The question is which strain along [11-20] under uniaxial stress gives Li2F (CdI2 type) a transverse strain of 0.124 %, allowing a deviation of 0.020 %. I answer it with UPET 0.3.1, at the PET-OMAD-S level. I can only run calculations at the following settings: -1.6, -0.8, +0.8 and +1.6 %.

The first run, at +0.8 %, gives -0.123 %. So far the result is too low. It is known that a crystal that is stretched in one direction usually shrinks across it. This points me to -1.6 %, and that run gives 0.269 %. A linear estimate from the last two runs puts the target near -0.71 %. I run at -0.8 %, the closest available setting, and get 0.123 %. With this value inside the tolerance, the search is complete after three runs.